Runs with PBEsol+D3(BJ) in VASP 6.6.1 determine at which biaxial strain in the (0001) plane the density of GeC (P3m1) comes to 6.37 g/cm³, within 0.02 g/cm³. Results can be obtained for -4.5, -3, -1.5 and 0 %, but not for intermediate or other settings.

The first run, at 0 %, gives 5.90 g/cm³.
As the value is too low and stretching a crystal usually lowers its density, the next run uses -1.5 %. The result is 6.05 g/cm³.
Fitting a straight line to the last two runs puts the target near -4.7 %. At -4.5 %, the nearest available setting, the result is 6.38 g/cm³.
This is within tolerance of the target, 6.37 g/cm³, and the search ends after three runs.